Here it is shown how the share of Al replaced by Ga can be found at which the volume per atom of BaAl2O4 (P6_322) equals 14.919 Å³ to within 0.050 Å³. Each run is a calculation with r2SCAN in the unnamed plane-wave code. For this question, the settings at which runs can be carried out are 0, 25, 50, 75 and 100 %, and no others.

A value of 15.149 Å³ is found in the first run, which is made at 25 %. Here the result lies too high. To find out which way to go, a second run is needed, and it is made at 50 %. A value of 15.397 Å³ is obtained. A linear estimate from the last two runs puts the target at about 2 %. Since the nearest setting that can be used is 0 %, the next run is made there. It gives 14.898 Å³. The required accuracy has been reached, and the search is finished with three runs.